Among 10 crystals that contain germanium, the one with a Fermi velocity of 3.886 ×10⁵ m/s is to be found, to within 0.200 ×10⁵ m/s. The candidates are calculated one at a time in VASP with PBE+D3(BJ).

Earlier calculations have provided the volume per atom of all candidates. They are collected in the following table.

| candidate | structure | volume per atom (Å³) |
|---|---|---|
| GePbAs2 | P3m1 | 29.77 |
| WGe2 | I4/mmm | 14.97 |
| Li2AuGe | F-43m | 14.32 |
| SrGeAs2 | P3m1 | 31.16 |
| BaGeAs2 | P3m1 | 33.13 |
| GeC | rock salt | 10.26 |
| VGeBC | R3m | 11.49 |
| GePb2C | P3m1 | 25.44 |
| CaGe2 | I4/mmm | 23.54 |
| GeSnSbP | R3m | 29.71 |

Among crystals that contain germanium, a larger volume per atom has mostly been found together with a lower Fermi velocity in earlier results. The search is guided by this rule. To begin with, the Fermi velocity of GeC is calculated. It is 6.865 ×10⁵ m/s. This result is too high, so a crystal with a larger volume per atom is chosen next: CaGe2, whose volume per atom is 23.54 Å³. It gives 5.901 ×10⁵ m/s. The result lies above the target. For this reason SrGeAs2 is taken next, as its volume per atom is larger (31.16 Å³). A value of 1.948 ×10⁵ m/s is obtained. By a linear estimate through the last two points, a volume per atom of about 27.42 Å³ would be needed. Of the candidates not yet calculated, GePb2C comes nearest, at 25.44 Å³, and its result is 3.967 ×10⁵ m/s. The crystal that was sought has thus been found.